This search looks for the biaxial strain in the (001) plane that gives Cs2AgBiCl6 (Fm-3m) a band gap of 2.14 eV, within 0.01 eV. All runs use r2SCAN in VASP. Only a fixed set of settings is available for runs, namely -2.25, -1.5, -0.75 and 0 %.

We start at 0 % and get 2.18 eV. The first run already used the setting at one end of the range, and the result came out too high. That leaves only the settings on one side, so the next run uses -1.5 %, which gives 2.06 eV.

A linear estimate from the last two runs gives about -0.50 %. The nearest setting we can use is -0.75 %, and it gives 2.12 eV. This search finishes without a setting inside the tolerance. The closest result is 2.12 eV, from -0.75 %. The target of 2.14 eV falls between the results of the neighbouring settings -0.75 % and 0 %, and a straight-line estimate places it near -0.50 %.

Every run from the steps above, in order:

| strain (%) | band gap (eV) |
|---|---|
| 0 | 2.18 |
| -1.5 | 2.06 |
| -0.75 | 2.12 |